Candidates from 11 crystals that contain aluminium are calculated one by one with PBE in VASP until one has a mean nearest-neighbour distance of 2.586 Å within 0.040 Å. The mean atomic mass of each candidate is already known:

| candidate | mean atomic mass (u) |
|---|---|
| Al2B2PN3 (P3m1) | 19 |
| YAl4BN6 (P3m1) | 24 |
| Al2In2S3O3 (R3) | 43 |
| Al3Co2CuRu2 (P2/m) | 58 |
| LaScAl2O6 (P3m1) | 33 |
| LuAlGa2S6 (R3) | 53 |
| YAl8Au4 (I4/mmm) | 84 |
| Al2GaIn5As2P6 (Cm) | 65 |
| Al5In (C2/m) | 42 |
| ScHf3Al12 (P4mm) | 57 |
| Al2InCuO4 (P-6m2) | 37 |

Among crystals that contain aluminium, a higher mean atomic mass has mostly gone with a larger mean nearest-neighbour distance in earlier results. The choice is guided by this. The first candidate, ScHf3Al12, gives 2.837 Å. Since the result is too high, we turn to a lower mean atomic mass and take Al2In2S3O3 (43 u). It gives 2.172 Å. The straight line through the last two results reaches the target near a mean atomic mass of 52 u. The nearest candidate left is LuAlGa2S6 (53 u), with 2.416 Å. After three runs, the search (target: 2.586 Å) ended without a match. The results and the guiding rule point to a mean atomic mass between 53 u and 57 u, yet no remaining candidate lies in that interval. The closest result was 2.416 Å, for LuAlGa2S6.